### Which of the crystals of space group P3m1 has the wanted bulk modulus?

This search covers 10 crystals of space group P3m1. The target is a bulk modulus of 59.3 GPa, within 2.0 GPa. We run PET-OMat-S+D3(BJ) in UPET 0.3.1 for one candidate at a time.

For each candidate, the mean nearest-neighbour distance is known from earlier work. Here are the values.

```
candidate       mean nearest-neighbour distance (Å)
Al2GaSb2P                                    2.5060
Ga5InP6                                      2.3757
Ga4Te3Se                                     2.5414
GaIn3TeSeS2                                  2.6025
ZrHfSnSe6                                    2.6936
Al2GaSb2As                                   2.5569
Al4GaInP6                                    2.3681
In8Te4Se3S                                   2.7398
Si4Se7S                                      2.4150
Al3Ga5Te2Se3S3                               2.4557
```

This rule holds for crystals of space group P3m1 in earlier results: if the mean nearest-neighbour distance is larger, the bulk modulus is mostly lower. It guides the search.

1. First we calculate Al4GaInP6. Its bulk modulus is 81.9 GPa.
2. Too high. We move to a larger mean nearest-neighbour distance and choose Al2GaSb2P, whose mean nearest-neighbour distance is 2.5060 Å. The result is 59.7 GPa.

This matches the target of 59.3 GPa. The search ends here.